**In (bcc): density against share of In replaced by Ta**

Which share of In replaced by Ta gives In (bcc) a density of 11.3 g/cm³, within 0.5 g/cm³? This is found by calculation, with r2SCAN in the unnamed plane-wave code. The available settings are 0, 37.5, 50, 87.5 and 100 %, and no others.

Starting at 0 %, the value comes out at 7.2 g/cm³. The first run used the setting at one end of the range, and its value was too low. Only settings on one side remain, so 37.5 % is next. It gives 11.6 g/cm³. This lies close enough to the target of 11.3 g/cm³, and the search stops after two runs. Exactly 11.3 g/cm³ would lie at roughly 34.9 %, by interpolation between runs.